Here we want to know what biaxial strain in its plane brings the film height of WS2 (single layer) to 3.095 Å, within a tolerance of 0.004 Å. Each step is a calculation with PBEsol using CP2K. Keep in mind that runs can only be done at the following settings: 0, +1, +2 and +4 %.

Starting at 0 %, the result is 3.140 Å.
At this point the search has one direction open: the first run used an end setting and its value was too high. So +2 % is next, and it gives 3.096 Å.
That is within the tolerance of the target, so the search is finished.